We look for the pressure at which YCoIr4 (Cmmm) has a lattice parameter b of 8.6454 Å. A deviation of up to 0.0080 Å is accepted. Each run is an r2SCAN calculation with VASP. The list of possible settings is fixed: 0, 2.5, 5 and 10 GPa. Runs at other settings are not possible.

We start at 0 GPa. The result is 8.7276 Å. So far the result is too high. From physics, pressure usually shortens the lattice parameters. The next setting is chosen on the side this points to. 5 GPa gives 8.6438 Å. This matches 8.6454 Å within the tolerance. No further runs are needed.